# Maximum zone-centre phonon frequency without LO shift of GaAlAs2 (R3m) as a function of strain along [0001] under uniaxial stress

At what strain along [0001] under uniaxial stress does the maximum zone-centre phonon frequency without LO shift of GaAlAs2 (R3m) come to 355.8 cm⁻¹, to within 1.0 cm⁻¹? I looked for it with PBEsol, run in VASP. I can only run it at 0, +1.2, +2.4 and +3.6 %.

The first run, at 0 %, gives 358.2 cm⁻¹.

My first run sat at the very end of the available settings. Its value came out too high. So the search can only move in one direction. I ran +2.4 % next. The result is 350.2 cm⁻¹.

A straight line through the last two runs reaches the target at about +0.7 %. The nearest available setting is +1.2 %, which gives 352.7 cm⁻¹.

So there is no setting that works. 355.8 cm⁻¹ lies between what 0 % and +1.2 % give, and they are adjacent. Both results are outside the tolerance. Of the two, 0 % is closer at 358.2 cm⁻¹. A straight-line estimate gives about +0.5 % for the target.